For Al4C3 (R-3m), we vary the shear strain between [0001] and [11-20] and calculate the minimum direct gap with HLE17 in VASP until it meets 2.62 eV, within 0.01 eV. A relaxation with r2SCAN precedes these calculations and supplies the crystal structures. We can run calculations only at 0, +1.8, +3.6 and +5.4 %.

Starting at 0 %, the calculation gives 2.69 eV.

Because the first run already sits at an extreme setting and its value is too high, the search can only move in one direction. The next run takes +1.8 % and yields 2.66 eV.

From a linear estimate on the last two points, the target lies at about +4.2 %. The run at the nearest setting, +3.6 %, gives 2.62 eV.

That is within the tolerance, which ends the search after three runs.